Finding the strain along [001] under uniaxial stress that gives Li2Se (antifluorite) the wanted volume per atom

We want to find the strain along [001] under uniaxial stress at which Li2Se (antifluorite) has a volume per atom of 17.380 Å³, give or take 0.020 Å³. To find it, we run PET-OMAD-S in UPET 0.3.1. We can only run the calculation at a fixed set of settings, namely -1.6, -0.8, 0, +0.8 and +1.6 %.

The first run, at -0.8 %, gives 17.454 Å³. The value so far is too high. We know that stretching a crystal usually gives it more volume, so the next setting should lie on the side that corrects this. That points to -1.6 %, which gives 17.378 Å³. So the result falls within the tolerance, and the search is finished after two runs.